### Selecting from crystals that contain mercury by formation energy

The search covers 10 crystals that contain mercury and looks for a formation energy of −2.2073 eV/atom, allowing 0.0400 eV/atom. Candidates are calculated singly with PBE+D3, using VASP. The following table gives the mean nearest-neighbour distance of the candidates, taken from calculations made earlier.

```json
[
  {"candidate": "Ca4Li2CdHg", "structure": "R-3m", "mean nearest-neighbour distance (Å)": 3.265},
  {"candidate": "Mg4HgO5", "structure": "Immm", "mean nearest-neighbour distance (Å)": 2.095},
  {"candidate": "CsHgCl3", "structure": "cubic perovskite", "mean nearest-neighbour distance (Å)": 2.905},
  {"candidate": "Cd3Hg3Se5S", "structure": "P3m1", "mean nearest-neighbour distance (Å)": 2.634},
  {"candidate": "ZnCd2Hg2S5", "structure": "Imm2", "mean nearest-neighbour distance (Å)": 2.484},
  {"candidate": "CaHgBi", "structure": "half-Heusler", "mean nearest-neighbour distance (Å)": 3.115},
  {"candidate": "LaHg", "structure": "CsCl type", "mean nearest-neighbour distance (Å)": 3.341},
  {"candidate": "ZnCd2Hg2Te5", "structure": "Imm2", "mean nearest-neighbour distance (Å)": 2.779},
  {"candidate": "Sr2HgP2", "structure": "Ibam", "mean nearest-neighbour distance (Å)": 2.842},
  {"candidate": "Sr3Hg", "structure": "Fm-3m", "mean nearest-neighbour distance (Å)": 3.699}
]
```

For crystals that contain mercury, a larger mean nearest-neighbour distance has mostly been found together with a higher formation energy in earlier results. The search uses this to decide which candidate to calculate next. The search starts with Sr2HgP2, and the calculation gives −0.7673 eV/atom. With the last result too high, Mg4HgO5 is chosen next for its smaller mean nearest-neighbour distance of 2.095 Å. Its calculation gives −2.1910 eV/atom. This crystal is therefore the one the search was looking for, and the search ends after two runs.